The aim is to find, among 10 crystals that contain lead, one with an effective electron mass of 0.216 mₑ, within 0.020 mₑ. Candidates are calculated one by one with WC in FLEUR MaX-R8.1. The crystal structures were relaxed beforehand with PBEsol.

From earlier calculations, the candidates have the following band gaps:

```
candidate   structure  band gap (eV)
TiPbTeO2         P4mm            0.3
CsNaPb2Br6     P4/mmm            1.5
Sr2HfPbO6        I4/m            2.4
PbTe        rock salt            0.6
BaPb3Se2S2       R-3m            0.7
CaPbSe2          R-3m            1.3
SrPbSe2          R-3m            1.4
Sn3PbF8         Pm-3m            3.2
HgPbSe2          P3m1            0.3
Sr2HfPbO6       Fm-3m            2.6
```

In earlier results for crystals that contain lead, those with a larger band gap mostly have a larger effective electron mass. The choice of candidate follows this trend. Candidate one is HgPbSe2, at 0.124 mₑ. This is too low, so the next candidate has a larger band gap: PbTe, at 0.6 eV. It gives 0.122 mₑ. The value of PbTe went the wrong way, so the band gap does not settle the result on its own. The search continues. Since the result lies below the target, CaPbSe2 comes next, with a larger band gap of 1.3 eV. Its value is 0.195 mₑ. Drawing a straight line through the two latest points gives a band gap near 1.5 eV, so CsNaPb2Br6 (1.5 eV) is next. It gives 0.207 mₑ. This crystal is the one sought, and the search ends.